The question addressed here is at which biaxial strain in the plane normal to [001] the shortest interatomic distance of Ga2O3 (corundum) comes to 1.963 Å, allowing a deviation of 0.002 Å. Calculations with PBEsol, run in the unnamed code, are used to answer it. Calculations in this data set can be run only at 0, +0.75, +1.5, +2.25 and +3 %, and no intermediate settings are available.

A first calculation at 0 % returns 1.931 Å. The value so far was too low, and since stretching a crystal usually moves its atoms apart, the search moved to +1.5 %, which gave 1.947 Å.

From a straight line through the previous two points, the target should lie at about +3.00 %. The run at +3 %, the closest setting available, returns 1.963 Å. As this lies within the tolerance of the target, the search ended at this point.

All of the runs discussed so far are collected in the following table, in the order in which they were made.

```
strain (%)  shortest distance (Å)
0                           1.931
1.5                         1.947
3                           1.963
```